The aim was a band gap of 1.78 eV for BP (zinc blende), within 0.01 eV, by adjusting the pressure. All runs were GLLB-SC calculations in GPAW. Bear in mind that the structures were relaxed with a different method, PBEsol, before these runs. The set-up only allows runs at 0, 3, 6 and 12 GPa, so I can't check any intermediate values.

Starting at 0 GPa, I obtained 1.82 eV. The first run used a setting at one end of the range, and its result was too high. That leaves only the settings on one side, so I tried 6 GPa next, which gave 1.75 eV. A linear estimate from the last two points puts the target at roughly 3.4 GPa, so the next run was at 3 GPa, the closest available setting, giving 1.78 eV. That falls within the tolerance, so no further runs were needed.